Strain along [110] under uniaxial stress needed for a given volume per atom in La2AsN (P4/mmm)

Search over strain along [110] under uniaxial stress for La2AsN (P4/mmm). Target volume per atom: 24.56 Å³ ± 0.04 Å³. Method r2SCAN, program VASP. The grid of settings is fixed at -1.2, 0, +1.2 and +2.4 %, so every run has to use one of these.

Run 1: 0 %, result 24.68 Å³.

Current result: too high. Because stretching a crystal usually gives it more volume, -1.2 % is the setting to try next. The run gives 24.49 Å³.

Result of the search: no setting fits. The neighbours -1.2 % and 0 % bracket 24.56 Å³, but both lie outside the tolerance. Closest is -1.2 % with 24.49 Å³. A straight line through both results crosses 24.56 Å³ at roughly -0.8 %.